# Searching crystals of two elements for a crystal with the wanted transverse speed of sound

I search 16 crystals of two elements for a transverse speed of sound of 1.9 km/s, within 0.1 km/s. Each candidate gets its own PBEsol calculation in the unnamed plane-wave code. The volume per atom of each candidate is known from earlier calculations and appears in the table below.

\begin{tabular}{lrr}
\hline
candidate & structure & volume per atom (Å³) \\
\hline
Ti3Mo2 & R-3m & 15.713 \\
ThAs & CsCl type & 23.385 \\
Si4Sn & C2/m & 22.511 \\
NbO2 & fluorite & 10.078 \\
VCu2 & Immm & 11.806 \\
ScN & rock salt & 11.135 \\
Mo4C3 & Cmmm & 10.961 \\
NiPd & P4/mmm & 12.619 \\
GeC & wurtzite & 11.879 \\
CdS & wurtzite & 24.706 \\
ZnO & wurtzite & 11.778 \\
Cd2Ge & antifluorite & 22.641 \\
MoB2 & P6/mmm & 8.624 \\
CaPd & CsCl type & 20.863 \\
ZrSe & NiAs type & 19.273 \\
HfO2 & Pca2\_1 & 11.020 \\
\hline
\end{tabular}

Earlier results for crystals of two elements show that those with a larger volume per atom mostly have a lower transverse speed of sound, and I use that to guide the choice.

Cd2Ge goes first, at 1.2 km/s.

Since the result lies below the target, I pick ZrSe, whose volume per atom is smaller at 19.273 Å³. It gives 3.3 km/s.

Going by a straight line through the last two results, the target lies near a volume per atom of 21.518 Å³. The closest remaining candidate is CaPd, at 20.863 Å³, which gives 1.9 km/s.

This lies within the tolerance, so the search ends with this crystal after three runs.